Which pressure gives Ga3AlN4 (P3m1) a lattice parameter c of 10.29 Å, within 0.01 Å, is determined here by calculations with PBEsol in Quantum ESPRESSO. Runs could be performed at 0, 5, 10 and 20 GPa and at no other settings.

At 20 GPa, the first run yields 9.99 Å. The value so far was too low. Since pressure usually shortens the lattice parameters, the next run moved to 5 GPa, which gave 10.20 Å. By a linear estimate from the last two runs, the target lies at about -1.4 GPa. At 0 GPa, the nearest setting available, the value is 10.28 Å. Since this is within the tolerance of the target value, the search was complete after three runs.